**Search over pressure for a set volume per atom in Nb2WMo (Pmm2)**

The target is a volume per atom of 16.1 Å³ for Nb2WMo (Pmm2), with a tolerance of 0.1 Å³. The setting varied is pressure. Each run is a PET-MAD-S 1.6 calculation in UPET 0.3.1. The choice of setting is limited to 0, 4, 8, 12 and 16 GPa.

Starting at 0 GPa gives a value of 16.9 Å³. The value so far is too high. It is known that pressure lowers the volume per atom. The next setting is therefore 8 GPa. It gives 16.1 Å³. The search ends here, after two runs. The result is within the tolerance.